# Crystals of space group P-62m screened by mean nearest-neighbour distance

Which of 11 crystals of space group P-62m has a mean nearest-neighbour distance of 2.29 Å, within 0.02 Å? The mean nearest-neighbour distance is calculated with MACE-MPA-0 in MACE, one candidate at a time. The candidates and their known mean atomic masses are as follows.

```
candidate    mean atomic mass (u)
PdWGe                      120.96
Lu3Ga5Ni                   103.58
Sc6NiTe2                    64.85
Ti3Ni3Si2B                  42.96
TiTaGe                     100.48
Ti3Co3Si2Sn                 55.03
Ti3Co3Si2Ge                 49.91
Ti3Co3Si2Pb                 64.86
GaBi5                      185.77
Ni6Ge2P                     58.71
Ni6Pb2B                     86.37
```

The search relies on a trend seen in earlier results for crystals of space group P-62m. Those with a higher mean atomic mass mostly have a larger mean nearest-neighbour distance.

1. The first calculation, for PdWGe, gives 2.53 Å.
2. That is too high, so the next candidate has a lower mean atomic mass: Ni6Pb2B, with 86.37 u. It gives 2.29 Å.

That matches the target of 2.29 Å, so this is the crystal sought. The search stops here.